## Matching a target elastic constant C33 within crystals of three elements

Among 10 crystals of three elements, I look for one whose elastic constant C33 is 307.2 GPa within 10.0 GPa. Each candidate gets its own CHGNet 0.3.0 calculation in the chgnet package.

Earlier calculations provide the volume per atom for all candidates, as follows.

| candidate | structure | volume per atom (Å³) |
|---|---|---|
| MgZn2O3 | P3m1 | 12.4 |
| HgCdSe2 | P-4m2 | 30.3 |
| ZnGeN2 | P3m1 | 12.0 |
| ZnSiN2 | P3m1 | 10.8 |
| LiNbO3 | R3c | 11.2 |
| Zn2SeS | P-4m2 | 21.8 |
| Ba2PbO4 | I4/mmm | 18.5 |
| WMoO6 | P4/mmm | 14.3 |
| ZnSnN2 | P3m1 | 14.1 |
| CrSO6 | P4/mmm | 11.3 |

The choice follows what earlier results show for crystals of three elements, namely that the elastic constant C33 tends to fall as the volume per atom rises.

For ZnSnN2, the first candidate, the elastic constant C33 comes out as 135.6 GPa.

That is too low, so I take a crystal with a smaller volume per atom next: ZnSiN2, whose volume per atom is 10.8 Å³. It gives 300.7 GPa.

ZnSiN2 meets the target with 300.7 GPa, after two runs.